At which biaxial strain in the (0001) plane does the density of SiSe2 (CdI2 type) reach 4.640 g/cm³, within 0.008 g/cm³? We answer this with r2SCAN+D3(BJ) calculations in the unnamed code. The choice of settings is limited to 0, +0.75, +1.5 and +2.25 %.

Starting at +0.75 % gives 4.738 g/cm³.

So far the result is too high. We know that stretching a crystal usually lowers its density. This points to +2.25 % as the next setting, which gives 4.638 g/cm³.

The value is close enough to the target, so the search ends after two runs.

An interpolation between the runs places exactly 4.640 g/cm³ at about +2.220 %.